Crystals that contain tungsten: screening by mean nearest-neighbour distance

This record asks which of 10 crystals that contain tungsten has a mean nearest-neighbour distance of 2.0233 Å, to within 0.0300 Å. The mean nearest-neighbour distance is calculated for one candidate at a time with SevenNet-l3i5 in SevenNet.

The mean atomic mass of each candidate is already known and is listed below.

```json
[
  {"candidate": "TaAgW3", "structure": "Cm", "mean atomic mass (u)": 168.07},
  {"candidate": "HfWN2", "structure": "P-6", "mean atomic mass (u)": 97.59},
  {"candidate": "Zr2TaWC4", "structure": "C2/m", "mean atomic mass (u)": 74.41},
  {"candidate": "TaNbW5Mo", "structure": "R3m", "mean atomic mass (u)": 161.13},
  {"candidate": "MnW3B8", "structure": "Pm", "mean atomic mass (u)": 57.74},
  {"candidate": "ZrTi2WO8", "structure": "Pmmm", "mean atomic mass (u)": 41.57},
  {"candidate": "WMo3N2", "structure": "C2/m", "mean atomic mass (u)": 83.28},
  {"candidate": "Ta2RuW", "structure": "Heusler", "mean atomic mass (u)": 161.70},
  {"candidate": "AlW2Mo2S8", "structure": "Imm2", "mean atomic mass (u)": 64.85},
  {"candidate": "WP", "structure": "Pnma", "mean atomic mass (u)": 107.41}
]
```

Earlier work on crystals that contain tungsten suggests that their mean atomic masses and mean nearest-neighbour distances mostly rise together, a higher mean atomic mass going with a larger mean nearest-neighbour distance. That guided the selection here.

WMo3N2 is calculated first and gives 2.0910 Å. The value is above the target, so Zr2TaWC4 is chosen for its lower mean atomic mass of 74.41 u. Its result is 2.2521 Å. The result for Zr2TaWC4 moved away from the target, against the rule of thumb, so mean atomic mass does not decide the matter on its own. The search continues. To bring the value down, a candidate with a lower mean atomic mass is needed. ZrTi2WO8, whose mean atomic mass is 41.57 u, gives 2.0172 Å. That matches 2.0233 Å closely enough, so the search stops after three runs.